# Finding a set volume per atom among crystals of space group Amm2

Search over 9 crystals of space group Amm2 for a volume per atom of 22.1 Å³, within 0.5 Å³. Method: GFN1-xTB. Program: tblite. One candidate per run.

For every candidate, the mean atomic mass is already known. It is listed below.

```
candidate,mean atomic mass (u)
GeSnC14,22
Ge7Pb,89
B4BiP3,43
Ge15C,69
AlB5PN5,15
Ge7C,65
B4AsP3,26
B4SbP3,32
Ge5C3,50
```

For crystals of space group Amm2, mean atomic mass and volume per atom mostly rise together: a higher mean atomic mass, a larger volume per atom. This guides which candidate comes next. GeSnC14 is calculated first. It gives 7.2 Å³. This is too low. The next candidate is Ge7Pb, whose mean atomic mass is higher, at 89 u. It gives 26.3 Å³. The last two results, joined by a straight line, point to a mean atomic mass of about 74 u. Ge15C, at 69 u, is the closest left. It gives 22.7 Å³. A straight line through the last two results puts the target at a mean atomic mass of about 66 u. Of the candidates left, Ge7C comes nearest, with 65 u. It gives 22.4 Å³. This crystal meets the target. Done.